**Screening crystals that contain tin by formation energy**

Among 17 crystals that contain tin, the task is to find one with a formation energy of −0.924 eV/atom, within 0.080 eV/atom. Candidates were run with rev-vdW-DF2 in VASP 6.6.1, one by one. The mean atomic mass of every candidate is already known and is listed below.

| candidate | structure | mean atomic mass (u) |
|---|---|---|
| TaSnTe2S2 | P-6m2 | 103 |
| MgSnO2 | P4mm | 44 |
| Zn2Cd3Sn3O8 | P4mm | 60 |
| ReSnTe4 | P2/m | 136 |
| SrSnS3 | R3m | 61 |
| Sn4Te2Se3SO2 | Pm | 86 |
| Sn4Se3S | Pmm2 | 93 |
| Mg2ZnSnO5 | P3m1 | 35 |
| ZnCu2SnO4 | P4mm | 47 |
| Sn4P3 | R-3m | 81 |
| MoSnS4 | Pmma | 57 |
| TiMoSnTe6 | Cm | 114 |
| CaSn3O4 | Cm | 58 |
| BaSn2O3 | P4/nmm | 70 |
| GeSnI2Br2 | R3m | 101 |
| GeSn6C7 | R3m | 62 |
| NiRuSn8 | I-4c2 | 111 |

Earlier data on crystals that contain tin point the way here. Those with a higher mean atomic mass mostly show a higher formation energy. First in line is GeSnI2Br2. Its formation energy is −0.815 eV/atom. Since the value is too high, the next candidate should have a lower mean atomic mass. That is Sn4Se3S, at 93 u, and it yields −0.490 eV/atom. The result for Sn4Se3S moved away from the target, against the rule of thumb, so the mean atomic mass is not all that matters. The search continues. Since the value is too high, the next candidate should have a lower mean atomic mass. That is Sn4P3, at 81 u, and it yields −0.076 eV/atom. Contrary to the rule of thumb, Sn4P3 took the value further from the target. The mean atomic mass is evidently not the only factor, so the search carries on. Since the value is too high, the next candidate should have a lower mean atomic mass. That is ZnCu2SnO4, at 47 u, and it yields −0.916 eV/atom. This crystal meets the target of −0.924 eV/atom and is the one we wanted. The search took four runs.